Among 12 films with (010) faces, I look for one with an ionisation energy of 6.873 eV, allowing 0.100 eV either way. Each candidate is calculated separately with PBE0@PBE in GPAW. For the structures themselves I relied on a prior relaxation with PBEsol. For each candidate, the band gap is known from earlier calculations and is given here.

| candidate | crystal structure | film | band gap (eV) |
|---|---|---|---|
| HfSiO4(010) | Cmmm | 9.8 Å | 3.70 |
| CaZnF4(010) | Cmmm | 3.5 Å | 6.70 |
| SiGe(010) | Ama2 | 22.2 Å, H-capped | 1.89 |
| LiAsSe2(010) | Cc | 5.4 Å | 2.44 |
| MgSiN2(010) | Pna2_1 | 12.9 Å | 5.03 |
| Ga3SbAsP(010) | Cm | 8.1 Å | 2.22 |
| Si5Ge(010) | Imm2 | 5.8 Å, H-capped | 2.78 |
| CsI3(010) | Pnma | 13.6 Å | 3.41 |
| SnSiO4(010) | Cmmm | 6.4 Å | 4.09 |
| Zn2Cd2TeSe3(010) | Cm | 4.2 Å | 3.97 |
| Sr2ZnWO6(010) | P2_1/c | 8.4 Å | 4.89 |
| GaAlAs2(010) | Pmc2_1 | 6.9 Å | 2.73 |

Earlier results on films with (010) faces link a larger band gap to a higher ionisation energy in most cases, and I rely on that when picking candidates.

For LiAsSe2(010), the first crystal I calculate, the result is 6.170 eV. That is too low, so I turn to a crystal with a larger band gap: Si5Ge(010), whose band gap is 2.78 eV. It gives 5.423 eV. The result for Si5Ge(010) moved away from the target, against the rule of thumb, so the band gap is not all that counts. I carry on with the search. Since the value is too low, I choose a crystal with a larger band gap, namely Zn2Cd2TeSe3(010) at 3.97 eV. Its result is 6.793 eV. So this is the crystal the search was after, and I stop here.